# Which of the crystals of space group P-4m2 has the wanted band gap?

The goal here is to find, among 11 crystals of space group P-4m2, a crystal with a band gap of 1.168 eV, within 0.100 eV. Each candidate is calculated separately with PBEsol0 in PySCF. For the structure relaxation, PBE was used, which is not the method behind the values shown here.

Here are the candidates with their mean atomic mass, which is known in advance.

| candidate | mean atomic mass (u) |
|---|---|
| InAlN2 | 42.5 |
| GaAlSb2 | 85.1 |
| AlBSb2 | 70.3 |
| In2AsP | 83.9 |
| Cd2TeS | 96.1 |
| LaTaO4 | 64.0 |
| ScTaO4 | 48.3 |
| Ga2AsP | 61.3 |
| Hg2SeS | 128.1 |
| InAlSb2 | 96.3 |
| Al2AsP | 40.0 |

The choice of candidate is guided by earlier results for crystals of space group P-4m2, in which a higher mean atomic mass mostly came with a smaller band gap.

The first candidate is InAlN2, with a band gap of 2.761 eV.

The value lies above the target. We therefore choose a crystal with a higher mean atomic mass, namely AlBSb2 (70.3 u), which gives 1.203 eV.

Since this is close enough to 1.168 eV, we have found the crystal and stop here after two runs.